Debye temperature among crystals that contain magnesium

The question here is which of 11 crystals that contain magnesium reaches a Debye temperature of 294.98 K, give or take 10.00 K. We calculated the Debye temperature one candidate at a time, using AM05 in VASP 6.6.1.

The table below lists the mean atomic mass of each candidate, which we already know.

| candidate | structure | mean atomic mass (u) |
|---|---|---|
| SrMgS2 | P4/mmm | 44.0 |
| SrMgTe2 | P4/mmm | 91.8 |
| Mg2Sn | antifluorite | 55.8 |
| MgS | rock salt | 28.2 |
| Mg2SeS | P-4m2 | 39.9 |
| Mg2Pb | antifluorite | 85.3 |
| Li2MgHg | P4/mmm | 59.7 |
| SrMgO2 | P4/mmm | 36.0 |
| Mg2AlCuSe4 | I-42m | 56.9 |
| Mg2Si | antifluorite | 25.6 |
| Mg2Ge | antifluorite | 40.4 |

Our choice was guided by earlier results for crystals that contain magnesium, where those with a higher mean atomic mass mostly have a lower Debye temperature. We started with Mg2Ge, which gives 440.14 K. This is too high, so next we tried a crystal with a higher mean atomic mass: Li2MgHg, whose mean atomic mass is 59.7 u. It gives 240.81 K. Following a straight line through the last two points, the target should be at a mean atomic mass of roughly 54.5 u. Mg2Sn (55.8 u) is the closest remaining candidate, and it gives 304.78 K. This crystal fits the target of 294.98 K, and the search ends after three runs.